This search looked for the biaxial strain in the (0001) plane that gave NbN (WC type) a mean nearest-neighbour distance of 2.2351 Å, within 0.0010 Å. The mean nearest-neighbour distance was calculated with PBEsol, using Quantum ESPRESSO 7.5. For this question, the available settings were -1, 0, +1 and +2 %, and each run used one of these values.

At 0 %, the first calculation gave 2.2154 Å.

At this point the value was too low. From physics, stretching a crystal usually moves its atoms apart. Following this, +1 % was run next and gave 2.2252 Å.

A straight line through the last two runs reached the target at about +2.0 %. The nearest available setting was +2 %, which gave 2.2352 Å.

As this was close enough to 2.2351 Å, the search was finished.

The runs were recorded in the table below in the same order as they were made.

| strain (%) | mean nearest-neighbour distance (Å) |
|---|---|
| 0 | 2.2154 |
| 1 | 2.2252 |
| 2 | 2.2352 |